### Matching a required maximum zone-centre phonon frequency without LO shift within crystals of space group P3m1

We search 9 crystals of space group P3m1 for a maximum zone-centre phonon frequency without LO shift of 754.67 cm⁻¹ within 20.00 cm⁻¹, running PET-OMAD-S in UPET 0.3.1 on one candidate after another. Each candidate's mean atomic mass is already known and appears below.

| candidate | mean atomic mass (u) |
|---|---|
| ZrSi3Ge4 | 58.25 |
| ScAlBN3 | 20.79 |
| Zn2HgTe2Se | 110.92 |
| ZnCdHgTe3 | 126.86 |
| AlMoN2 | 37.74 |
| Hf2TiNb3N6 | 63.97 |
| AlBSb2 | 70.33 |
| Ga2SbAs3 | 81.00 |
| Ga5InP6 | 54.11 |

The choice draws on earlier results for crystals of space group P3m1: where the mean atomic mass is higher, the maximum zone-centre phonon frequency without LO shift is mostly lower.

We start with Hf2TiNb3N6, which gives 598.09 cm⁻¹.

The value undershoots, so we select AlMoN2, whose mean atomic mass of 37.74 u is lower. This gives 767.61 cm⁻¹.

This crystal satisfies the target of 754.67 cm⁻¹ within the tolerance, and the search closes after two runs.